**Reaching a target density in AlRe3 (Fm-3m) by adjusting the share of Re replaced by V**

Using PBEsol in GPAW, we look for the share of Re replaced by V that brings the density of AlRe3 (Fm-3m) to 17.36 g/cm³, with a tolerance of 0.60 g/cm³. The available settings are limited to 0, 33.3, 66.7 and 100 %.

The first run, at 33.3 %, gives 13.34 g/cm³. The result falls short of the target, but one point alone gives no direction. A second run at 66.7 % yields 9.57 g/cm³. That moved away from the target. The next run is on the other side, at 0 %, and gives 16.99 g/cm³. This is close enough to the target, and no further runs are needed.